Using rSCAN in GPAW, I search for the pressure that gives CsLaCl4 (R-3m) a volume per atom of 31.83 Å³, with a tolerance of 0.30 Å³. Calculations can be run at 0, 1.5, 3, 4.5 and 6 GPa, but not at values in between or beyond these.

The first run, at 0 GPa, gives 33.66 Å³.

At this point the result was too high. It is known that pressure lowers the volume per atom, so the next run used 1.5 GPa and gave 31.89 Å³.

With that, the target is met and no further runs are needed.